To find the biaxial strain in the (0001) plane that brings the minimum direct gap of Se (P3_121) to 0.739 eV within 0.020 eV, runs with HSE06@PBE in GPAW are made at several settings. Before these calculations, the structures were relaxed with another method, PBE+D3(BJ). Runs could be performed at -2.4, -1.2, 0 and +1.2 % and at no other settings.

The first run, at -1.2 %, gives 0.893 eV.

A second run at +1.2 % is needed, because the value is too high and one run does not reveal which way to move. It gives 1.193 eV.

The last two runs, joined by a straight line, point to about -2.4 %. The closest available setting, -2.4 %, gives 0.730 eV.

The result falls within the tolerance, which concluded the search.